### Searching over the biaxial strain in the (001) plane for a target volume per atom in HfTiV2O8 (P2)

For HfTiV2O8 (P2), which biaxial strain in the (001) plane gives a volume per atom of 11.90 Å³, to within 0.01 Å³? Calculations with PBE, run in VASP 6.6.1, will tell us. The runs are restricted to -1.6, -0.8, 0, +0.8 and +1.6 %, and no other settings can be used.

Starting at 0 %, we obtain 11.97 Å³. The current value is too high, and stretching a crystal usually gives it more volume. This points towards -1.6 %, where the result is 11.84 Å³.

A linear estimate from the last two runs puts the target at about -0.86 %. The nearest setting we can use is -0.8 %, giving 11.91 Å³. This is within the tolerance, so the search stops here.